Calculations with MACE-MPA-0 in MACE were run to find the biaxial strain in the (001) plane that brought the volume per atom of Nb2AsP (Imm2) to 16.78 Å³ within 0.02 Å³. The available runs covered -0.8, 0, +0.8 and +1.6 %, and nothing in between or beyond.

A first calculation at 0 % returned 16.50 Å³. It was known that stretching a crystal usually gives it more volume. As the current value was too low, the search moved to +0.8 %, which gave 16.64 Å³. A straight-line estimate through the last two results gave roughly +1.60 %. Rounded to the nearest available setting, +1.6 %, this yielded 16.79 Å³. This was within the tolerance, and the search ended after three runs.